Here we want to know what share of S replaced by O brings the mean nearest-neighbour distance of SnS2 (Fd-3m) to 2.4186 Å, within a tolerance of 0.0200 Å. Each step is a calculation with r2SCAN using VASP. Before you choose, check which settings are available. The calculations exist only for 0, 12.5, 50, 75 and 100 %.

As a first run, we take 50 %. This gives 2.2492 Å. Since the result is too low and a single run cannot show the direction, we try 0 % next, which gives 2.5772 Å.

A straight line through the last two runs reaches the target at about 24 %. The nearest available setting is 12.5 %, which gives 2.4295 Å. Since this lies within the tolerance, no further runs are needed.